# What pressure gives Pt (fcc) the wanted volume per atom

Aim of these runs: find the pressure at which the volume per atom of Pt (fcc) comes to 14.371 Å³ within 0.080 Å³. Method: EAM, program: LAMMPS. I can only run the calculations at 0, 5, 10 and 20 GPa.

The first setting I try is 0 GPa. Result: 15.059 Å³.

Pressure lowers the volume per atom. With the current value too high, that points me to 5 GPa, and the run there gives 14.807 Å³.

From a straight line through the last two runs the target should lie at about 13.7 GPa. At 10 GPa, the closest I can use, I get 14.578 Å³.

The value moved toward the target without reaching it, so I continue to 20 GPa and get 14.177 Å³.

Neither 10 GPa nor 20 GPa gets within the tolerance of the target, although 14.371 Å³ lies between their results and no setting lies between them. I record 20 GPa as closest, at 14.177 Å³. By linear interpolation, 14.371 Å³ would be reached at about 15.2 GPa.